At what strain along [0001] under uniaxial stress does the uniaxial stress of GaB12C2 (R-3m) reach 9.2 GPa, to within 1.0 GPa? We answer this with calculations using MACE-MPA-0 in MACE 0.3.16. We can carry out runs at -2.4, -1.2, +1.2 and +2.4 % and at no other settings.

Starting at -1.2 %, we find -5.2 GPa.
So far the value is too low. Physics gives a clear hint here: more stretching needs more tensile stress. Following that hint, we move to +1.2 % and obtain 4.9 GPa.
By a straight-line estimate from the two latest runs, we need about +2.2 %. The closest setting is +2.4 %, which gives 9.5 GPa.
The search is finished, since this value is close enough to 9.2 GPa. It took three runs.